Finding a crystal with a chosen effective electron mass among crystals of three elements

Which of 9 crystals of three elements has an effective electron mass of 0.64 mₑ, within 0.03 mₑ? To find out, I calculated the effective electron mass with PBE in CP2K for one candidate after another. The table below lists the band gap of each candidate, taken from earlier calculations.

```
candidate             band gap (eV)
Mg3ZnTe4 (P-43m)                1.8
Ti2Sn3O10 (P4_2/mnm)            1.6
Zr2Si3O10 (Imm2)                5.1
TlCu7O4 (P2/m)                  0.5
Y2ZnO4 (R3m)                    2.3
Ca3Se2S (P3m1)                  2.0
LiZnP (half-Heusler)            1.3
MoPbO4 (I4_1/a)                 2.7
Cd2SnF6 (Cmmm)                  2.2
```

Earlier results show that, among crystals of three elements, a larger band gap mostly goes with a larger effective electron mass. This guided which candidate I tried next.

For the first candidate, Ca3Se2S, I obtained 0.58 mₑ. The result was below the target, so the next run was Cd2SnF6, with its larger band gap of 2.2 eV. It gave 0.63 mₑ. With this result within the tolerance, the search is over after two runs, and this is the crystal I was after.